LiZnAs (half-Heusler): reaching a target density by varying the pressure

For LiZnAs (half-Heusler), the pressure is changed until the density comes to 5.643 g/cm³, within 0.050 g/cm³. Method: PET-MAD-S 1.6+D3(BJ). Program: UPET. Runs are available only at 0, 4, 8, 12 and 16 GPa.

The first run is at 0 GPa. It gives 4.884 g/cm³. The value is too low, and pressure raises the density. So 8 GPa comes next. It gives 5.431 g/cm³. A straight line through the last two runs reaches the target at about 11.1 GPa. The nearest setting available is 12 GPa. It gives 5.649 g/cm³. This meets the target of 5.643 g/cm³. No further runs.